# Which of the crystals of space group R-3m has the wanted minimum direct gap

We look for a crystal among 11 crystals of space group R-3m with a minimum direct gap of 7.151 eV, to within 0.200 eV. Each candidate is calculated separately, using WC in Quantum ESPRESSO 7.5. Before these calculations, the structures had been relaxed with PBEsol.

We already have the mean atomic mass for all candidates, as listed here.

\begin{tabular}{lr}
\hline
candidate & mean atomic mass (u) \\
\hline
GaIn4N5 & 59.9 \\
NaHF2 & 15.5 \\
KHF2 & 19.5 \\
BaPbF6 & 57.3 \\
SrZr2Nb2Pb2O12 & 55.9 \\
RbLaS2 & 72.1 \\
BaSrI2F2 & 86.1 \\
ScGaN2 & 35.7 \\
LiHF2 & 11.5 \\
SrCa2Zr2Nb2O12 & 38.3 \\
GaCuO2 & 41.3 \\
\hline
\end{tabular}

In earlier results for crystals of space group R-3m, the minimum direct gap has mostly been smaller where the mean atomic mass is higher, so the mean atomic mass serves as a guide for picking candidates.

1. First up is ScGaN2, with a result of 2.839 eV.
2. Too low, so we choose a lower mean atomic mass. The next candidate is LiHF2 (11.5 u), which gives 8.390 eV.
3. From a straight line through the last two points, the target should lie near a mean atomic mass of 16.9 u. Among the remaining candidates, NaHF2 (15.5 u) is closest, and it yields 7.216 eV.

Since this matches 7.151 eV within the tolerance, the search ends with this crystal.